The task is to find which of 8 crystals of four elements has a band gap of 0.24 eV, within 0.06 eV. We calculate the band gap for one candidate at a time with PBE+D3 in GPAW 26.7.0. Earlier calculations give the volume per atom for each of the candidates, as listed below.

| candidate | volume per atom (Å³) |
|---|---|
| GaInSeS (R3m) | 25.755 |
| MgZnAsI (P3m1) | 29.630 |
| AlGaPN (P3m1) | 15.856 |
| AlGa2InP4 (P-4m2) | 21.983 |
| AlGaInSb3 (P3m1) | 31.302 |
| Li2ZnGe2O6 (P2) | 14.570 |
| AlGa2In2P5 (Cm) | 22.647 |
| Li3AlGa2O6 (C2/m) | 8.273 |

Among crystals of four elements, a larger volume per atom mostly goes with a smaller band gap, according to earlier results. That helps us decide which candidate to try.

The search begins with GaInSeS. Its band gap is 0.71 eV. The value is above the target, so we go to a larger volume per atom. MgZnAsI, with 29.630 Å³, gives 0.43 eV. We are above the target. The next crystal, AlGaInSb3, has a larger volume per atom (31.302 Å³) and gives 0.00 eV. After three runs, the search ends without a match. Going by the results so far and the rule we used to choose candidates, the crystal we want should have a volume per atom between 29.630 Å³ and 31.302 Å³, but none of the untried candidates falls in that range. The closest result was the one for MgZnAsI, at 0.43 eV.